## Finding the right strain along [001] under uniaxial stress for a chosen volume per atom in TiCo2 (cubic Laves)

At which strain along [001] under uniaxial stress does the volume per atom of TiCo2 (cubic Laves) reach 12.34 Å³, to within 0.01 Å³? Calculations with PBE in CP2K can answer that. Runs are possible at -3, -1.5, 0, +1.5 and +3 %, and at no other settings.

At -1.5 %, the starting point, the result is 12.13 Å³. The result so far is too low, and physics points the way: stretching a crystal usually gives it more volume. Moving accordingly to +1.5 % gives 12.27 Å³. A straight line through the last two runs reaches the target at about +3.0 %. The nearest available setting is +3 %, which gives 12.34 Å³. With that, the target of 12.34 Å³ is met within the tolerance after three runs.